### Which strain along [100] under uniaxial stress gives TaMo3Se2S6 (Imm2) the right uniaxial stress

We want to find the strain along [100] under uniaxial stress at which TaMo3Se2S6 (Imm2) has a uniaxial stress of 3.5 GPa, give or take 0.4 GPa. To get there, we run PBE+D3(BJ) in the unnamed code. We can only run it at -2, -1, +1 and +2 %, so those are the settings to pick from.

At -2 %, the result is -4.3 GPa. The value so far is too low, and we know that more stretching needs more tensile stress. That points us to -1 %, which gives -2.1 GPa.

A linear estimate based on the last two runs says about +1.5 %. The nearest setting we have is +2 %, giving 3.7 GPa. So we're within the tolerance, and that ends the search.